The maximum zone-centre phonon frequency without LO shift as a criterion for choosing among crystals with the fluorite structure that contain hydrogen

We seek, among 10 crystals with the fluorite structure that contain hydrogen, a crystal whose maximum zone-centre phonon frequency without LO shift is 1388.27 cm⁻¹, to within 20.00 cm⁻¹. Candidates are calculated one after another with PET-OMAD-S in UPET 0.3.1. The table below lists the volume per atom of each candidate, as known from earlier calculations.

| candidate | volume per atom (Å³) |
|---|---|
| TiH2 | 6.98 |
| VH2 | 6.01 |
| LaH2 | 14.58 |
| CaH2 | 12.74 |
| SrH2 | 16.14 |
| BaH2 | 20.23 |
| YH2 | 11.39 |
| NbH2 | 7.68 |
| LuH2 | 10.23 |
| ScH2 | 8.79 |

Among crystals with the fluorite structure that contain hydrogen, a larger volume per atom has in earlier results mostly gone together with a lower maximum zone-centre phonon frequency without LO shift. The search draws on this tendency.

A first calculation for NbH2 gives a maximum zone-centre phonon frequency without LO shift of 1283.20 cm⁻¹. This is too low, so a crystal with a smaller volume per atom comes next. It is VH2, with a volume per atom of 6.01 Å³, and it gives 1390.97 cm⁻¹. This lies within the tolerance. This crystal is the one that was sought.